A crystal with a maximum gap near the Fermi level of 2.883 eV, within 0.100 eV, was searched for among 14 aluminium-doped crystals that contain nitrogen. To this end, the maximum gap near the Fermi level was computed with VASP 6.6.1, using PBEsol, for one candidate at a time. Earlier calculations provide the distance to the site's neighbours for every candidate. These values are given below.

\begin{tabular}{lrrr}
\hline
candidate & crystal structure & defect & mean distance to neighbours (Å) \\
\hline
Ge3N4 & P6\_3/m & Al-doped, cell of 28 atoms & 1.85 \\
ZnSiN2 & R-3m & Al-doped, cell of 28 atoms & 2.11 \\
SiGeSnN4 & I2\_12\_12\_1 & Al-doped, cell of 28 atoms & 1.88 \\
Sc4GaN5 & R-3m & Al-doped, cell of 40 atoms & 2.12 \\
Ga2InN3 & P6\_3mc & Al-doped, cell of 36 atoms & 1.93 \\
Ga5In3N8 & P3m1 & Al-doped, cell of 48 atoms & 1.93 \\
Si2Ge3SnN8 & R3m & Al-doped, cell of 28 atoms & 2.01 \\
Si7Ge5N16 & P1 & Al-doped, cell of 28 atoms & 1.86 \\
ZnN2O6 & Pa-3 & Al-doped, cell of 36 atoms & 1.90 \\
Mg2SiSnN4 & C2 & Al-doped, cell of 32 atoms & 1.89 \\
Si3Sn3N8 & C2 & Al-doped, cell of 28 atoms & 1.93 \\
HfGe5N8 & I-4 & Al-doped, cell of 28 atoms & 1.91 \\
Ge2SiN4 & P2\_1/m & Al-doped, cell of 28 atoms & 1.84 \\
Y2ScGaN4 & R-3m & Al-doped, cell of 32 atoms & 2.20 \\
\hline
\end{tabular}

The choice of the next candidate was based on earlier results for aluminium-doped crystals that contain nitrogen, according to which a larger distance to the site's neighbours is mostly accompanied by a smaller maximum gap near the Fermi level.

A value of 0.225 eV was obtained for the first candidate, Al-doped Ga5In3N8.

A crystal with a smaller distance to the site's neighbours was required, since the result was too low. For Al-doped Ge2SiN4, with 1.84 Å, the calculation yielded 2.881 eV.

The target is met by Al-doped Ge2SiN4, with a value of 2.881 eV, after two runs.